This memo records a search for the biaxial strain in the (0001) plane at which Co3Cu2 (P3m1) has a volume per atom of 11.67 Å³, within 0.02 Å³, using MEAM in LAMMPS 22 Jul 2025. Runs are available only at the following settings: -2, -1, 0, +1 and +2 %.

At +1 %, the first result is 11.56 Å³.

The current value is too low. Since stretching a crystal usually gives it more volume, the next run uses +2 %. It gives 11.68 Å³.

The target of 11.67 Å³ is met within tolerance, and the search stops here.

For reference, interpolating between runs gives about +1.92 % for exactly 11.67 Å³.